Here the maximum zone-centre vibration frequency of GaPO4 (P3_121) should come out at 1137.4 cm⁻¹, within 7.0 cm⁻¹. The unknown is the share of P replaced by As. We search for it with PBEsol runs in the unnamed plane-wave code. Bear in mind that the runs are limited to 0, 33.3, 66.7 and 100 %.

We start at 33.3 %. The result is 1155.0 cm⁻¹. The value is above the target. To find out which way to move, we add a run at 100 %. This gives 921.7 cm⁻¹. Since the target falls between the values at 33.3 % and 100 %, we pick 66.7 % next. It yields 1118.0 cm⁻¹. We stop here with no setting found. Between the neighbours 33.3 % and 66.7 %, the results straddle 1137.4 cm⁻¹. Neither is within the tolerance. 33.3 % is nearest, giving 1155.0 cm⁻¹. A straight line through both results hits the target at around 49 %.